Calculations with PBEsol, carried out in VASP for one candidate after another, are used to find which of 14 crystals with the antifluorite structure has a shear modulus of 42 GPa within 4 GPa. Values of the mean nearest-neighbour distance, known from earlier calculations, are available for all candidates and are gathered below.

| candidate | mean nearest-neighbour distance (Å) |
|---|---|
| Ga2Hg | 2.7681 |
| Be2Ge | 2.3095 |
| Be2C | 1.8687 |
| Cd2Pt | 2.7457 |
| Al2Pt | 2.5530 |
| In2Pt | 2.7597 |
| Cu2S | 2.3719 |
| Hg2Ge | 2.8506 |
| Ag2S | 2.6359 |
| Mg2Pd | 2.7060 |
| Ca2Si | 3.0732 |
| Rh2P | 2.3742 |
| Ag2Se | 2.7253 |
| In2Sn | 3.0774 |

In the search that follows, one guide is the trend seen earlier for crystals with the antifluorite structure: where the mean nearest-neighbour distance is larger, the shear modulus is mostly lower.

The search starts with Be2Ge. Its shear modulus is 54 GPa. The result lies above the target. The next candidate therefore has a larger mean nearest-neighbour distance, namely Rh2P at 2.3742 Å, and gives 96 GPa. With Rh2P, the result departs from the target rather than approaching it. This shows that the mean nearest-neighbour distance is not all that matters, and the search continues. Being too high, the value points to a larger mean nearest-neighbour distance. Accordingly, Ag2S (2.6359 Å) is calculated next, giving 10 GPa. The linear estimate from the last two results is a mean nearest-neighbour distance of about 2.5385 Å. Closest to this among those left is Al2Pt at 2.5530 Å, giving 42 GPa. This crystal is the one sought, and the search ends after four runs.